Among 12 crystals that contain tin, which one has a density of 4.9 g/cm³, within 0.1 g/cm³? I find out with PET-MAD-S 1.6 calculations in UPET 0.3.1, one crystal at a time.

The following table gives the known mean atomic mass of every candidate.

| candidate | structure | mean atomic mass (u) |
|---|---|---|
| Ge2SnPb3C2 | R3m | 114 |
| Be2SiSnSbAs3 | P1 | 64 |
| Sc2CuSn | F-43m | 68 |
| Mg2SnO4 | spinel | 33 |
| Si8GeSnC10 | Pm | 27 |
| Sr2TiSnO6 | P4/mmm | 44 |
| Sn4SeS3 | Pmmm | 81 |
| Sn2Sb2Te5 | P-1 | 124 |
| BaNiSnTe4 | I-4 | 118 |
| GeSn2Te2Se | Cm | 107 |
| SnPbTe2 | Pmm2 | 145 |
| MgSnCS | R3m | 47 |

I choose the candidates using a trend from earlier results: among crystals that contain tin, the density is mostly higher where the mean atomic mass is higher.

The first candidate is Sn4SeS3, and its density comes out as 5.3 g/cm³. Too high. The next candidate should have a lower mean atomic mass, so I pick Sc2CuSn (68 u), which gives 5.8 g/cm³. This does not follow the rule of thumb: the result for Sc2CuSn is further from the target. So mean atomic mass is not everything, and the search goes on. Since the value is too high, I move to Mg2SnO4, whose mean atomic mass is lower at 33 u. The result is 4.9 g/cm³. With this result I have found the crystal I was looking for.